We seek the pressure that brings the volume per atom of Cu (fcc) to 11.91 Å³. The tolerance is 0.02 Å³. Calculations use PBE in SIESTA 5.4.2. Calculations are available only at 0, 1.5, 3 and 4.5 GPa.

At 4.5 GPa, the result is 11.60 Å³. The value so far is too low. Since pressure lowers the volume per atom, the next run uses 3 GPa. It gives 11.69 Å³. A straight line through the last two points meets the target near −0.7 GPa. We take 0 GPa, the nearest setting, which gives 11.90 Å³. The target is reached within the tolerance. In total, three runs were made.